## Search among crystals that contain arsenic for a target effective hole mass

The effective hole mass of 10 crystals that contain arsenic is calculated one by one with r2SCAN in the unnamed code until one comes to 0.110 mₑ within 0.006 mₑ. The table lists the band gap of every candidate, taken from earlier calculations.

```
candidate            band gap (eV)
Al2In3As5 (Imm2)               0.9
Al4GaAs5 (Cm)                  1.8
YInAsN (P3m1)                  1.3
Ga5InAs3P3 (P31m)              1.0
Zn3Al3SbAs2Se3 (Cm)            1.5
La2BeAs2Te (P-6m2)             1.6
In3AsP2 (Imm2)                 0.7
Al3GaCd4As4S4 (R3m)            1.6
AlGaAsP (Pmm2)                 1.8
AlGaIn2Sb3As (Cm)              0.4
```

In earlier results for crystals that contain arsenic, those whose band gap is larger mostly have a larger effective hole mass. The selection follows this rule, restricted to crystals that contain arsenic.

First candidate: La2BeAs2Te, giving 0.497 mₑ. Too high: the search moves to a smaller band gap, choosing AlGaIn2Sb3As (0.4 eV). The result is 0.079 mₑ. The next candidate, In3AsP2, has a larger band gap of 0.7 eV and gives 0.119 mₑ. Search result: none. The expected band gap lies between 0.4 eV and 0.7 eV, according to the search rule and the values computed so far. None of the untried candidates has a band gap in this range. The closest value, 0.119 mₑ, belongs to In3AsP2.